## Screening of crystals of space group Immm that contain boron for a chosen longitudinal speed of sound

The question is which of 8 crystals of space group Immm that contain boron has a longitudinal speed of sound of 9.2 km/s, within 0.2 km/s. The longitudinal speed of sound is calculated with PET-OMat-S in UPET 0.3.1, one candidate at a time. The following table gives the mean nearest-neighbour distance of the candidates. These values come from earlier calculations.

| candidate | mean nearest-neighbour distance (Å) |
|---|---|
| TaFe2B4 | 1.9421 |
| ScTiB4 | 2.0011 |
| HfTaB4 | 2.0219 |
| Hf4TiB5 | 2.3670 |
| PdW2B2 | 2.0896 |
| ZrNbB4 | 2.0369 |
| MgScB4 | 2.0208 |
| Fe2WB4 | 1.9422 |

Earlier results for crystals of space group Immm that contain boron show a trend. Those with a larger mean nearest-neighbour distance mostly have a lower longitudinal speed of sound. This guides the choice of candidates.

The first candidate is ScTiB4. Its longitudinal speed of sound comes out as 11.2 km/s. Since the value is too high, PdW2B2 follows. Its mean nearest-neighbour distance of 2.0896 Å is larger. The calculation gives 5.6 km/s. A straight line through the last two results puts the target at a mean nearest-neighbour distance of about 2.0327 Å. Among those left, ZrNbB4 comes nearest, at 2.0369 Å. It gives 9.2 km/s. The condition is fulfilled by this crystal. No further candidates are examined.